# Determination of the pressure at which CdTe (zinc blende) attains a specified lattice parameter a

The lattice parameter a of CdTe (zinc blende) is to be brought to 6.4403 Å, within 0.0090 Å, by adjusting the pressure. Each run is a PBEsol calculation in Quantum ESPRESSO. Runs can be performed only at 0, 1, 2 and 4 GPa.

The initial run is made at 0 GPa and gives 6.4924 Å.

The value so far is too high. Since pressure usually shortens the lattice parameters, the next setting is 1 GPa, which gives 6.4435 Å.

The result meets the target within the tolerance, and the search stops here, after two runs.